**Ba3ZrTi2O9 (P4mm): finding the strain along [100] under uniaxial stress that gives a target volume per atom**

This study searches for the strain along [100] under uniaxial stress that brings the volume per atom of Ba3ZrTi2O9 (P4mm) to 14.09 Å³, to within 0.01 Å³, using MACE-MPA-0 calculations in MACE. Only the settings 0, +1, +2 and +3 % were available for the runs.

The search begins at +1 %, with a result of 14.04 Å³.

At this point the result is too low. It is known that stretching a crystal usually gives it more volume. This points the search toward +3 %, where the value is 14.15 Å³.

A linear estimate from the last two results places the target near +1.9 %, so the next run is at +2 %, the closest available setting. It yields 14.09 Å³.

The value is close enough to the target, and the search ends after three runs.